The aim is to find, among 13 crystals that contain lead, one with a minimum direct gap of 1.61 eV, within 0.08 eV. We calculate the minimum direct gap for one candidate at a time with LDA in FLEUR. All geometries were relaxed with PBE first, and the values here were calculated on those.

The mean atomic mass is already known for every candidate and is listed below.

```
candidate                   mean atomic mass (u)
SnPbO3 (Amm2)                               74.8
CsPbCl3 (cubic perovskite)                  89.3
PbSe (rock salt)                           143.1
PbSb2O6 (P-31m)                             60.7
Pb2SeS (R-3m)                              131.4
Pb2SeS (Pmmm)                              131.4
Zn3Pb5SeS7 (P3m1)                           96.0
SnPb2Te2Se (P-3m1)                         144.5
Ba2TiPbO6 (Fm-3m)                           62.6
MgSn2PbO6 (R3)                              56.5
Mg2PbSe2S (P-3m1)                           74.3
ScTaPb2O6 (Amm2)                            73.6
Ba2PbO4 (I4/mmm)                            78.0
```

Among crystals that contain lead, a higher mean atomic mass has mostly gone with a smaller minimum direct gap in earlier results, and the search uses that as a guide.

A first calculation for Zn3Pb5SeS7 gives a minimum direct gap of 1.11 eV. The result is below the target, so the next candidate should have a lower mean atomic mass. Ba2PbO4, with 78.0 u, comes out at 1.57 eV. This is the crystal the search was after, found after two runs.